At which biaxial strain in the (001) plane does the volume per atom of InN (rock salt) come to 13.19 Å³, to within 0.02 Å³? Calculations with PW91 in GPAW 26.7.0 are used to answer this. Calculations are available only at the following settings: 0, +0.8, +1.6 and +2.4 %.

The initial setting is 0 %, and the corresponding result is 12.95 Å³.

So far the result is too low. It is known that stretching a crystal usually gives it more volume. The search therefore moves to +0.8 %, which yields 13.06 Å³.

The straight line defined by the last two runs meets the target at approximately +1.75 %. The next run is therefore made at +1.6 %, the nearest available setting, giving 13.18 Å³.

The deviation from the target is within the tolerance, and the search stops here.

For reference, all runs are summarised below in chronological order.

```
strain (%)  volume per atom (Å³)
0                          12.95
0.8                        13.06
1.6                        13.18
```